The target is a lattice parameter a of 4.7652 Å for TiSi2 (Fddd), within 0.0007 Å. The setting to vary is share of Ti replaced by Nb. Each run uses PET-OMAD-S in UPET 0.3.1. The settings at which a calculation may be performed are restricted to 0, 8.33, 12.5 and 25 %.

At 12.5 %, the first run yields 4.7680 Å. Too high so far. One point cannot show the trend. The next run is at 25 %, and it gives 4.7747 Å.

The last two runs give a straight line. That line hits the target at roughly 7.3 %. So the next run is at 8.33 %. It yields 4.7657 Å. The target is met within the tolerance. That ends the search after three runs.